Among 12 films with (0001) faces, I looked for one with a surface energy of 2.19 J/m² within 0.07 J/m², calculating the surface energy with PET-OMat-S in UPET for one candidate at a time.

The following table gives the previously calculated mean nearest-neighbour distance for each candidate.

| candidate | crystal structure | film | mean nearest-neighbour distance (Å) |
|---|---|---|---|
| SiO2(0001) | P3_221 | 16.3 Å | 1.611 |
| Zn(0001) | hcp | 9.8 Å | 2.711 |
| CuS(0001) | P6_3/mmc | 22.0 Å | 2.209 |
| MgCuO3(0001) | R-3 | 13.7 Å | 1.943 |
| Mg(0001) | hcp | 12.8 Å | 3.165 |
| AlGaO3(0001) | R-3 | 17.7 Å | 1.885 |
| Mg3Au(0001) | P-3c1 | 8.6 Å | 2.800 |
| Ni3Sn(0001) | P6_3/mmc | 8.4 Å | 2.548 |
| In3Cd(0001) | P6_3/mmc | 8.1 Å | 3.297 |
| Li3Al2(0001) | R-3m | 14.1 Å | 2.673 |
| Fe3Ni2(0001) | R-3m | 12.1 Å | 2.379 |
| VGaSb(0001) | P3_112 | 11.6 Å | 2.693 |

Earlier results for films with (0001) faces show that those with a larger mean nearest-neighbour distance mostly have a lower surface energy. I used this trend to guide the choice of candidates.

1. The search opened with AlGaO3(0001), which yielded 0.92 J/m².
2. The result lies below the target, which calls for a smaller mean nearest-neighbour distance. I took SiO2(0001), at 1.611 Å, and its calculation gave 2.23 J/m².

This agrees with 2.19 J/m² within the tolerance, so no further candidates needed to be examined.